We sought, among 10 crystals that contain copper, one with an effective electron mass of 0.500 mₑ, within 0.020 mₑ. The effective electron mass was calculated for one candidate at a time, using HSE06 in the unnamed code. Values of the band gap from earlier calculations are available for all candidates and are collected in the table below.

```
candidate	structure	band gap (eV)
Y4Cu4SeS3O4	I4mm	2.597
YCuSeO	P4/nmm	2.392
AlTlCu2SeS3	P1	1.178
Ga2CuPS2	I-4m2	1.591
AlGaCu2Te2Se2	C2	1.545
AlGaCu2O4	P2/m	2.965
CuInS2	P-4m2	1.211
TlCu2BSe4	I-4	1.021
Cu2HgGeTe4	I-42m	0.433
AlGaCu2O4	P2/c	2.952
```

In earlier results for crystals that contain copper, those with a larger band gap were mostly found to have a larger effective electron mass, and the candidates were selected accordingly.

The first candidate, Cu2HgGeTe4, gives an effective electron mass of 0.047 mₑ.

Next, AlGaCu2O4 (P2/c) was chosen for its larger band gap of 2.952 eV, since the previous value was too low. It yields 0.555 mₑ.

From the last two results, a straight line meets the target at a band gap of roughly 2.679 eV. Among those left, Y4Cu4SeS3O4 is nearest with 2.597 eV, and its result is 0.327 mₑ.

With the results in hand and the search rule applied, the wanted crystal is expected to have a band gap between 2.597 eV and 2.952 eV. Among the candidates not yet tried, none lies in that range, and the search therefore ends here. The closest value was found for AlGaCu2O4 (P2/c), namely 0.555 mₑ.